The question addressed was which of 14 crystals that contain copper attains a mean nearest-neighbour distance of 2.537 Å, within 0.030 Å. The mean nearest-neighbour distance was calculated successively for single candidates, using MACE-MPA-0 with MACE 0.3.16. The table below gives the previously known mean atomic mass of each candidate.

\begin{tabular}{lrr}
\hline
candidate & structure & mean atomic mass (u) \\
\hline
Cu3SbS4 & I-43m & 55.08 \\
CuSn8Sb & C222 & 113.50 \\
Co3Cu4Pt & P3m1 & 78.26 \\
TiCu & P4/nmm & 55.71 \\
ScMn2CuS4 & P4/mmm & 43.33 \\
Ti4CuAg & P4/mmm & 60.48 \\
MgCu2O3 & P3m1 & 33.23 \\
TiCoCu2 & Pmmm & 58.47 \\
NaCuO & I4/mmm & 34.18 \\
CoCu2Au3Sn6 & P-3m1 & 124.10 \\
InCuO2 & P3m1 & 52.59 \\
TlCuO2 & P-4m2 & 74.98 \\
TaCo2Cu & P3m1 & 90.59 \\
AlCuC2O6 & R-3 & 21.05 \\
\hline
\end{tabular}

Earlier results for crystals that contain copper show that those with a higher mean atomic mass mostly have a larger mean nearest-neighbour distance. This is used to guide the choice of candidates.

1. The calculations began with ScMn2CuS4, whose mean nearest-neighbour distance came out as 2.345 Å.
2. Since the last result was too low, a candidate with a higher mean atomic mass was taken. For TiCoCu2 (58.47 u), 2.427 Å was obtained.
3. A linear estimate from the last two results indicated a mean atomic mass of about 78.78 u. The nearest remaining candidate, Co3Cu4Pt (78.26 u), yielded 2.529 Å.

This crystal is therefore the one that was sought, and the search is ended.